Calculations with PBEsol in VASP are used to find the biaxial strain in the (100) plane at which the maximum zone-centre phonon frequency without LO shift of W2MoSi6 (C222) is 437 cm⁻¹, within 2 cm⁻¹. The set of settings at which runs are possible is limited to -1.2, 0, +1.2 and +2.4 %.

The initial run is made at +1.2 % and yields 407 cm⁻¹. The value falls short of the target. Since one run does not indicate the direction of change, a second calculation is made at +2.4 %. It gives 404 cm⁻¹.

The last step was in the wrong direction. A run on the other side, at 0 %, yields 421 cm⁻¹. The straight line through the two most recent results meets the target at roughly −2.3 %. At −1.2 %, the nearest setting that can be used, the calculation gives 437 cm⁻¹. This value meets the target of 437 cm⁻¹ within the tolerance, and no further run is needed.